I used PBEsol in GPAW to find which of 13 films with (001) faces reaches a surface energy of 1.53 J/m². The tolerance was 0.10 J/m², and each run covered one candidate. Earlier calculations give the mean nearest-neighbour distance of each candidate. Here they are:

```
candidate	crystal structure	film	mean nearest-neighbour distance (Å)
Al4Ga(001)	C2/m	6.1 Å	2.7886
Co(001)	fcc	8.7 Å	2.4256
HfGe2(001)	Cmcm	3.8 Å	2.6209
CuAg(001)	P2_1/m	17.9 Å	2.5537
BaSe(001)	rock salt	6.6 Å	3.1711
MoSi(001)	P2_13	9.7 Å	2.4863
TaCuS3(001)	Pnma	11.7 Å	2.2638
MnAu2(001)	I4/mmm	17.4 Å	2.7462
YB12(001)	Fm-3m	11.2 Å	1.7611
SnTe2(001)	Pa-3	14.9 Å	2.8256
Ir(001)	fcc	15.3 Å	2.6709
ZrN(001)	rock salt	4.6 Å	2.2110
HfTiO4(001)	P2_1	15.1 Å	1.9759
```

Earlier results tell us something about films with (001) faces. When the mean nearest-neighbour distance is larger, the surface energy is mostly lower. I relied on that.

1. Co(001) came first. Its surface energy is 2.96 J/m².
2. Too high, so I picked SnTe2(001), whose mean nearest-neighbour distance is larger at 2.8256 Å. Its result is 0.14 J/m².
3. A straight line through the last two points suggests a mean nearest-neighbour distance of about 2.6284 Å. So I took HfGe2(001), at 2.6209 Å, the closest remaining match. That gives 1.46 J/m².

So this is the crystal that meets 1.53 J/m².